### Finding the pressure that gives LuTaO4 (P-4m2) a chosen change in volume per atom

This section describes a search for the pressure that brings the change in volume per atom of LuTaO4 (P-4m2) to -2.962 %, within a tolerance of 0.100 %. All runs used optB88-vdW in CP2K. Runs could be performed only at 1.5, 3, 4.5 and 6 GPa.

Starting at 4.5 GPa, we obtain -2.283 %.

This is too high, and a single run does not show in which direction to move, so a second run was made at 3 GPa. It gives -1.589 %.

Fitting a straight line to the last two points gives an estimate of about 6.0 GPa. The next run is at the nearest available setting, 6 GPa, and gives -3.022 %.

This is within the tolerance, so the search is complete.